Which of 13 crystals of space group Pm has an estimated Vickers hardness of 4.9 GPa, within 0.2 GPa? I calculate the estimated Vickers hardness with PET-OMat-S+D3(BJ) in UPET, one candidate at a time. For each candidate, the formation energy from earlier calculations is:

```json
[
  {"candidate": "SiGeSnN4", "formation energy (eV/atom)": -0.32},
  {"candidate": "AlGaInSbAs2", "formation energy (eV/atom)": -0.17},
  {"candidate": "Si5GeN8", "formation energy (eV/atom)": -1.09},
  {"candidate": "Al4SbAsP2", "formation energy (eV/atom)": -0.35},
  {"candidate": "AlGaInAs3", "formation energy (eV/atom)": -0.27},
  {"candidate": "AlGaInSb2As", "formation energy (eV/atom)": -0.09},
  {"candidate": "Al2AsP", "formation energy (eV/atom)": -0.49},
  {"candidate": "Al2GaInSb2As2", "formation energy (eV/atom)": -0.12},
  {"candidate": "AlGaSbAs", "formation energy (eV/atom)": -0.18},
  {"candidate": "AlIn3SbAsP2", "formation energy (eV/atom)": -0.15},
  {"candidate": "Ga4SbAsP2", "formation energy (eV/atom)": -0.24},
  {"candidate": "In4SbAsP2", "formation energy (eV/atom)": -0.10},
  {"candidate": "Ga2B2Sb2AsP", "formation energy (eV/atom)": 0.18}
]
```

In earlier results for crystals of space group Pm, the estimated Vickers hardness mostly went down when the formation energy went up. This guides the search. First I calculate Al2AsP and get 6.4 GPa. The result is above the target. Next is Al4SbAsP2, with a higher formation energy of −0.35 eV/atom, which gives 5.4 GPa. The straight line through the last two results crosses the target at a formation energy near −0.28 eV/atom. The nearest candidate still open is AlGaInAs3, with −0.27 eV/atom, and its result is 4.9 GPa. This is the crystal I was looking for, so the search ends here.